Which of 11 crystals that contain iron has a bulk modulus of 98.6 GPa, within 5.0 GPa? The bulk modulus is calculated with PBEsol in Quantum ESPRESSO 7.5, one candidate at a time. The following values of formation energy for the candidates come from earlier calculations.

```
candidate            formation energy (eV/atom)
FePd3 (P4/mmm)                            -0.09
SrCaFe4As4 (Cmmm)                         -0.56
Nb4Fe4SbAs3 (P-43m)                       -0.50
SrFe2P2 (I4/mmm)                          -0.90
FeSeS (P2/m)                              -0.55
AlFe2Si (Heusler)                         -0.53
TiFe (CsCl type)                          -0.46
VInFe2 (Heusler)                           0.05
Fe3N (P-6m2)                              -0.10
FeSeS (Pmn2_1)                            -0.57
FeCo2Si (Heusler)                         -0.38
```

The choice rests on earlier results for crystals that contain iron, in which a higher formation energy mostly comes with a higher bulk modulus.

1. The search starts with AlFe2Si, which gives 229.6 GPa.
2. That lies above the target. Choosing a lower formation energy leads to SrFe2P2, at -0.90 eV/atom, which gives 97.3 GPa.

It is therefore the crystal that was sought, and no further candidates need checking.